# Matching a required ionisation energy within films with (110) faces

Among 9 films with (110) faces, one with an ionisation energy of 2.785 eV (tolerance 0.200 eV) is sought. The ionisation energy is calculated candidate by candidate using vdW-DF-cx in SIESTA. These calculations start from structures that had already been relaxed with PBEsol. Earlier calculations give the following band gap for the candidates:

| candidate | crystal structure | film | band gap (eV) |
|---|---|---|---|
| BPC2(110) | P222_1 | 8.6 Å | 0.4 |
| SiGeO4(110) | C222_1 | 10.0 Å | 3.8 |
| BaLi4P2(110) | I4_1/amd | 8.2 Å | 0.2 |
| Y2Sc3N5(110) | I4/mmm | 4.7 Å | 0.4 |
| Cs2SnCl6(110) | Fm-3m | 3.7 Å | 3.1 |
| SnPb4Se5(110) | I4/mmm | 12.1 Å | 0.8 |
| Ge2N2O(110) | Cmc2_1 | 4.9 Å | 1.9 |
| HfSiO4(110) | F-43m | 8.7 Å | 0.8 |
| ZrHfO4(110) | I4_1/a | 5.4 Å | 2.8 |

Among films with (110) faces, a larger band gap has mostly gone with a higher ionisation energy in earlier results. The search uses this to pick the next candidate.

The first candidate is Cs2SnCl6(110), with an ionisation energy of 6.871 eV. As the result is too high, the search moves to a smaller band gap, choosing BaLi4P2(110) (0.2 eV). This gives 2.856 eV. This is the crystal being sought, so the search ends here.